At which biaxial strain in its plane does the band gap of GeBiSbS4 (single layer) reach 0.737 eV, within 0.010 eV? Calculations with r2SCAN+rVV10 in VASP 6.6.1 answer this. The crystal structures were relaxed beforehand with PBEsol. Runs are available only at 0, +0.5, +1 and +2 %.

The first run, at 0 %, gives 0.943 eV. The starting setting lay at the limit of the range, and its value exceeded the target. All remaining candidates lay on one side of it. +1 % was tried next and gave 0.839 eV.

A linear estimate from the last two results puts the target near +1.98 %. The closest setting is +2 %, which gives 0.739 eV. The target of 0.737 eV is met within the tolerance, and the search is complete.